Finding a target density among crystals of the CsCl type

Which of 13 crystals of the CsCl type has a density of 6.7 g/cm³, within 0.2 g/cm³? The density is calculated with PBE+D4 in VASP, one candidate at a time.

The table below gives the known mean atomic mass of each candidate.

```
candidate  mean atomic mass (u)
TlBr                      142.1
RbBr                       82.7
TiCo                       53.4
AlRu                       64.0
PbSe                      143.1
PbTe                      167.4
CuO                        39.8
AlNi                       42.8
AlFe                       41.4
TaTe                      154.3
PbS                       119.6
GaF                        44.4
NbTe                      110.3
```

Among crystals of the CsCl type, a higher mean atomic mass has mostly gone with a higher density in earlier results. The search uses this to pick candidates.

Candidate 1 is PbSe. The calculation gives 9.2 g/cm³. Above the target. Next is NbTe, with a mean atomic mass of 110.3 u, which is lower. The calculation gives 9.4 g/cm³. The result for NbTe moved away from the target, against the rule of thumb. So mean atomic mass alone does not settle it, and the search goes on. Since the value lies above the target, we take TiCo, whose mean atomic mass is lower at 53.4 u. Its result is 6.9 g/cm³. The result is within the tolerance. This is the crystal we were searching for.